SrS (rock salt): the thickness of a film with (001) faces required for a specified minimum direct gap

We searched for the thickness of a film with (001) faces that brought the minimum direct gap of SrS (rock salt) to 2.812 eV, within 0.007 eV, using r2SCAN calculations performed with VASP. Prior to these calculations, the structures were relaxed with LDA. The grid of settings comprised 8.9, 11.8, 14.8 and 17.7 Å only.

The initial setting was 14.8 Å, giving 2.770 eV.
A second run was needed to determine the direction, because the value was too low. At 17.7 Å it gave 2.745 eV.
The last step had moved in the wrong direction, so the next run was made on the other side, at 11.8 Å. It gave 2.811 eV.
This lay close enough to the target of 2.812 eV, and the search stopped after three runs.